On the choice of biaxial strain in the (0001) plane for a given maximum atomic spin moment of HfVSe4 (P-3m1)

At what biaxial strain in the (0001) plane does HfVSe4 (P-3m1) attain a maximum atomic spin moment of 1.249 μB, to within 0.007 μB? Calculations with PBE+D3(BJ) in GPAW 26.7.0 are used to answer this. Within this study, a crystal can be evaluated at -2, -1, 0, +1 and +2 % only.

At +1 %, the initial calculation yields 1.218 μB.
This is below the target, and a single run does not show in which direction to move. A second run is therefore made at 0 %, giving 1.184 μB.
Drawing a straight line through the two most recent points, one expects the target at roughly +1.9 %. The run at +2 %, the nearest available setting, gives 1.250 μB.
This value satisfies the tolerance, and the search therefore ends.